The task is to find, among 15 crystals of space group Cmc2_1, a crystal whose band gap is 1.15 eV, allowing a deviation of 0.20 eV. We calculate the candidates one after another with GLLB-SC in GPAW. It should be mentioned that the crystal structures were taken from an earlier relaxation with r2SCAN.

The following table lists the known mean atomic mass of each crystal.

```
candidate   mean atomic mass (u)
Na2GeO3                     27.8
MgZn2TeSe2                  73.4
B3P2N                       18.1
Cd3TeSe2                   103.8
Cs2Se3                     100.5
BaSrZnP2                    70.5
Ge2N2O                      37.9
Mg2CdSe2S                   58.5
MgCd2Se3                    81.0
BaSrHgP2                    97.5
Al2InN3                     35.1
CuSi2N3                     27.0
MgCd2TeSe2                  89.1
Cs2S3                       72.4
BaZnF4                      46.5
```

To choose among the candidates, we can draw on earlier results for crystals of space group Cmc2_1. In these, crystals with a higher mean atomic mass mostly have a smaller band gap.

To begin with, we calculate BaSrZnP2 and find a band gap of 1.59 eV. Because this is too high, the next run is for MgZn2TeSe2, a crystal with a higher mean atomic mass (73.4 u). It yields 2.01 eV. This is a step in the wrong direction, although the rule of thumb suggested otherwise. The mean atomic mass is clearly not all that counts, as the case of MgZn2TeSe2 shows. Since the value is too high, the next candidate should have a higher mean atomic mass. We take MgCd2Se3 (81.0 u) and find 2.46 eV. The value for MgCd2Se3 lies further from the target than before, so the mean atomic mass cannot be the only consideration. We nevertheless continue with the search. We are above the target, so we look for a higher mean atomic mass. The choice falls on BaSrHgP2, with 97.5 u, which gives 1.15 eV. Its value matches the target of 1.15 eV within the tolerance, so this crystal is the one we sought.